Which of 8 crystals with the rock-salt structure has an elastic constant C44 of 177.35 GPa, within 5.00 GPa? The elastic constant C44 is calculated for one candidate at a time. The calculations use AM05 in VASP.

The table below shows the formation energy for each candidate. These values come from earlier calculations.

| candidate | formation energy (eV/atom) |
|---|---|
| MgS | -1.384 |
| HfC | -1.000 |
| YAs | -1.553 |
| TaC | -0.653 |
| TiP | -1.160 |
| ZrC | -0.896 |
| TiC | -0.881 |
| TiAs | -0.866 |

For crystals with the rock-salt structure, earlier results link two properties. When the formation energy is higher, the elastic constant C44 is mostly higher. The search follows this trend.

The search begins with MgS. The elastic constant C44 is 54.14 GPa.

Too low. The next candidate needs a higher formation energy. That is TiAs, at -0.866 eV/atom. Its result is 40.41 GPa.

The result for TiAs moved away from the target. This goes against the rule of thumb. So the formation energy is not all that counts. The search goes on. To raise the result, the next candidate needed a higher formation energy. TaC, with -0.653 eV/atom, gave 181.49 GPa.

The search ends here. This crystal is the one sought.